Among 10 crystals of four elements, a crystal with a minimum direct gap within 0.080 eV of 1.191 eV is sought. Each candidate is calculated in turn with r2SCAN, using the unnamed code.

For each candidate, the volume per atom from earlier calculations is given in the table.

<table>
<tr><th>candidate</th><th>volume per atom (Å³)</th></tr>
<tr><td>BaTiAl2O6 (R32)</td><td>10.783</td></tr>
<tr><td>Al4SbAsP2 (I-42m)</td><td>23.120</td></tr>
<tr><td>LaNb2InO7 (I-4m2)</td><td>16.087</td></tr>
<tr><td>Zn2CdTe2S (Cm)</td><td>27.202</td></tr>
<tr><td>Al2Ga2Sb3As (R3m)</td><td>27.485</td></tr>
<tr><td>Al2Ga2InSb5 (R3m)</td><td>30.328</td></tr>
<tr><td>TiCdCu2S4 (I-42m)</td><td>20.075</td></tr>
<tr><td>Sr4TaAlO8 (C2/m)</td><td>13.664</td></tr>
<tr><td>TaCuAg2Te4 (P-42m)</td><td>30.885</td></tr>
<tr><td>SrCaTi2O6 (Cmmm)</td><td>11.599</td></tr>
</table>

For crystals of four elements, earlier results indicate that the minimum direct gap is mostly smaller where the volume per atom is larger. The choice of candidates follows this.

1. The first candidate is Al4SbAsP2, with a minimum direct gap of 1.427 eV.
2. Above the target, the search moves to a larger volume per atom and takes Zn2CdTe2S (27.202 Å³). This gives 1.189 eV.

This result lies within the tolerance, so this crystal is the one looked for.